# Search over pressure for a specified density of BiSb3Te3Se3 (R3m)

The aim is to establish, by LDA calculations in CP2K, the pressure at which the density of BiSb3Te3Se3 (R3m) equals 7.093 g/cm³ to within 0.040 g/cm³. Only the settings 0, 1.5, 3, 4.5 and 6 GPa are available for calculation.

The initial run was made at 6 GPa and gave 7.575 g/cm³. It is known that pressure raises the density. As the present value is too high, the next run uses 4.5 GPa, which returns 7.428 g/cm³.

Drawing a straight line through the two most recent results puts the target near 1.1 GPa. At 1.5 GPa, the closest available setting, the result is 7.085 g/cm³. The value falls within tolerance, which concludes the search after three runs.

All calculations referred to above are set out below in the order performed.

| pressure (GPa) | density (g/cm³) |
|---|---|
| 6 | 7.575 |
| 4.5 | 7.428 |
| 1.5 | 7.085 |